Going through crystals that contain nitrogen for one with the wanted Young's modulus

This search goes through 10 crystals that contain nitrogen looking for a Young's modulus of 372.1 GPa (tolerance 10.0 GPa). Each candidate is calculated on its own, using PET-MAD-S 1.6 in UPET.

Below is the formation energy per candidate, as found in earlier calculations.

```
candidate   structure  formation energy (eV/atom)
KLi2BN2        I4/mmm                     -0.9038
Zr3HfCN3          R3m                     -1.7744
HfMoN2          P-3m1                     -0.9954
Ga5InAs2N4       P3m1                     -0.2615
AlGaIn2N4        P3m1                     -0.5395
Hf2Nb2C3N         R3m                     -1.1057
GeSn5N8          R-3m                      0.0713
HfTiMo2N4        P2/m                     -1.1139
HfNb2WN4         Pmm2                     -1.1799
V2W5N7           Amm2                     -0.5507
```

The choice is guided by earlier results for crystals that contain nitrogen, where a higher formation energy mostly came with a lower Young's modulus.

The first run is HfTiMo2N4, giving 423.9 GPa.

Too high, so we chose KLi2BN2, with a higher formation energy of -0.9038 eV/atom. It gives 82.1 GPa.

Linear estimate: a formation energy of about -1.0821 eV/atom. The nearest remaining candidate is Hf2Nb2C3N at -1.1057 eV/atom, which gives 399.8 GPa.

Since the value exceeds the target, the next candidate is HfMoN2, whose formation energy is higher at -0.9954 eV/atom. Its result is 378.9 GPa.

That matches 372.1 GPa within the tolerance, so this is our crystal.